# Matching a desired minimum direct gap within crystals that contain phosphorus

From a pool of 9 crystals that contain phosphorus, one candidate at a time is calculated with PBE+D3(BJ) in Quantum ESPRESSO 7.5, with the goal of finding a minimum direct gap of 1.4 eV to within 0.1 eV. The crystal structures had previously been relaxed with PBE. For each candidate, the mean atomic mass is available in advance and is shown below.

| candidate | structure | mean atomic mass (u) |
|---|---|---|
| GaBP2 | R3m | 35.6 |
| Bi4PBrO4 | C2/m | 101.1 |
| K4ZnP2 | R-3m | 40.5 |
| Al3BP4 | P-43m | 27.0 |
| Al5SbAs2P2 | R3m | 46.8 |
| Bi4PClO4 | C2/m | 96.6 |
| AlBP2 | R3m | 24.9 |
| GaInAsP | R3m | 72.6 |
| Al4In3As3P4 | R3m | 57.2 |

The choice of candidates is guided by the observation, from earlier results for crystals that contain phosphorus, that a higher mean atomic mass tends to coincide with a smaller minimum direct gap. The search starts with GaBP2, yielding 1.2 eV. Since the result lies below the target, the next candidate should have a lower mean atomic mass. The choice is AlBP2 (24.9 u), giving 1.4 eV. This crystal therefore meets the criterion of 1.4 eV, and the search concludes after two runs.